The question is at which biaxial strain in the (100) plane the strain normal to the plane of BaTiO3 (Amm2) reaches 0.72 %, within 0.10 %. I answered it with PET-OMAD-S calculations in UPET 0.3.1. You can't pick an arbitrary value here. Runs are possible only at -2, -1, +1 and +2 %.

I started at +1 %, which gives -0.64 %.

The value so far is too low. Since a crystal that is stretched in a plane usually gets thinner across it, the next setting to try is -2 %, and that gives 1.41 %.

The linear estimate through the last two runs is about -1.0 %. Running the nearest setting, -1 %, gives 0.71 %.

That is within the tolerance, so the search stops here.